**Determination of the pressure that sets the band gap of ZnO (wurtzite)**

The aim is to find the pressure at which ZnO (wurtzite) has a band gap of 1.260 eV, within 0.005 eV. The band gap is calculated with r2SCAN in VASP. Runs are possible only at the following settings: 0, 4, 8 and 12 GPa.

At 0 GPa, the first calculation yields 1.225 eV. The first run used the outermost setting and gave a value that is too low. Only settings on one side remain, so the next run uses 8 GPa. It gives 1.297 eV.

The last two runs define a straight line that meets the target at about 3.9 GPa. At 4 GPa, the nearest setting available, the result is 1.263 eV. This meets the target of 1.260 eV within the tolerance, and the search is complete after three runs.